Using PBE in CP2K, we calculate the volume per atom of one candidate after another from 11 crystals that contain phosphorus until one comes within 0.5 Å³ of 10.4 Å³. The mean atomic mass of each candidate is known already. The values are these:

| candidate | mean atomic mass (u) |
|---|---|
| Ga5As3P2 (R3m) | 63.53 |
| SnP (rock salt) | 74.84 |
| GaPO4 (I-4) | 27.45 |
| CdGeP2 (I-42d) | 61.75 |
| GaTlAsP (R3m) | 95.00 |
| TaNb2P3 (Cm) | 76.61 |
| Ga2AsP (R3m) | 61.34 |
| BP (NiAs type) | 20.89 |
| FePO4 (Cmcm) | 25.14 |
| GaMo4P2C (P-3m1) | 65.94 |
| TaNb2AsP2 (Cm) | 83.94 |

The choice is guided by earlier results for crystals that contain phosphorus, in which those with a higher mean atomic mass mostly have a larger volume per atom as well.

1. First, GaPO4 is calculated, giving 15.5 Å³.
2. That is too high, so the next candidate is a crystal with a lower mean atomic mass: BP, whose mean atomic mass is 20.89 u. It gives 10.4 Å³.

Since this agrees with 10.4 Å³, the crystal sought has been found, after two runs.